# Finding the strain along [1-100] under uniaxial stress that sets the mean nearest-neighbour distance of SiGe (wurtzite)

For SiGe (wurtzite) we seek the strain along [1-100] under uniaxial stress that brings its mean nearest-neighbour distance to 2.385 Å, allowing a tolerance of 0.001 Å. The calculations are run with PBEsol in VASP. We are restricted to the settings -2.25, -1.5, -0.75 and 0 %, since runs are possible at these and at no others.

The first run, at 0 %, gives 2.393 Å. As the current value is too high and stretching a crystal usually moves its atoms apart, the search moves to −1.5 %. This gives 2.376 Å.

From a linear estimate, about −0.71 % should hit the target. The closest available setting is −0.75 %, and its result is 2.384 Å. This is within the tolerance, so the search stops here.